At which strain along [100] under uniaxial stress does the volume per atom of K2S3 (Cmc2_1) come to 26.205 Å³, to within 0.020 Å³? Calculations with PBEsol in VASP 6.6.1 are used to answer this. Calculations are available only at the following settings: 0, +0.8, +1.6 and +2.4 %.

The search begins at 0 %, where the result is 26.164 Å³. So far the result is too low. It is known that stretching a crystal usually gives it more volume. The search therefore moves to +1.6 %, which yields 26.339 Å³. Since the target falls between the values obtained at 0 % and +1.6 %, an intermediate setting, +0.8 %, is tried next. The result is 26.250 Å³. The target of 26.205 Å³ is not reached within the tolerance at any available setting. It falls between the values obtained at 0 % and +0.8 %, which are neighbours in the list of settings. The setting 0 % gives the nearest value, 26.164 Å³, and linear interpolation suggests about +0.38 % for the target.